### In-plane stress of Sc4InN5 (R-3m) as a function of biaxial strain in the (0001) plane: locating a target value

The question addressed here is which biaxial strain in the (0001) plane gives Sc4InN5 (R-3m) an in-plane stress of -2.92 GPa, to within 0.70 GPa. Runs are carried out with PET-OMAD-S in UPET. Runs may be carried out at -1.5, -0.75, +0.75 and +1.5 %, and at no other settings.

A first calculation at +1.5 % returns 6.55 GPa.

It is known that more stretching needs more tensile stress. With the present value too high, the search therefore moves to +0.75 %, which returns 3.37 GPa.

Fitting a straight line to the last two results puts the target at roughly -0.73 %. The closest setting that can be used is -0.75 %, and it gives -3.39 GPa.

The target is reached to within tolerance, and the search ends.

The table below gives each of the runs described above, in the order in which they were completed.

| strain (%) | in-plane stress (GPa) |
|---|---|
| 1.5 | 6.55 |
| 0.75 | 3.37 |
| -0.75 | -3.39 |